**Finding a crystal with a given elastic constant C33 among crystals that contain titanium**

Which of 11 crystals that contain titanium has an elastic constant C33 of 114.99 GPa, to within 10.00 GPa? Calculations with PET-OMat-S in UPET, one candidate at a time, answer this.

Earlier calculations provide the formation energy for every candidate, shown here.

| candidate | structure | formation energy (eV/atom) |
|---|---|---|
| TiNb3Al2Ru6 | P-3m1 | −0.563 |
| Ti3Al2Mo | P-3m1 | −0.358 |
| TiNiSi2 | P4/mmm | −0.501 |
| HfTiGe2 | R-3m | −0.525 |
| Hf4TiNbN6 | P3m1 | −1.663 |
| LaTiGa4 | P6/mmm | −0.449 |
| Ti2CuRh | P4mm | −0.367 |
| TiMo2N3 | P-3m1 | −0.834 |
| Ti2V2SiGe | P4mm | −0.615 |
| TiWMoC2 | R3m | −0.282 |
| TiCdCu2Te4 | I-42m | −0.314 |

The choice is guided by earlier results for crystals that contain titanium, in which candidates with a higher formation energy mostly have a lower elastic constant C33. For TiCdCu2Te4, the first candidate, the calculated elastic constant C33 is 61.11 GPa. Since the value is too low, a crystal with a lower formation energy comes next. That is LaTiGa4, at −0.449 eV/atom, and it yields 94.92 GPa. The last two results, taken on a straight line, reach the target at a formation energy of approximately −0.529 eV/atom. The candidate closest to this value is HfTiGe2 (−0.525 eV/atom), for which the result is 121.13 GPa. That makes this the crystal we were after, and the search is complete.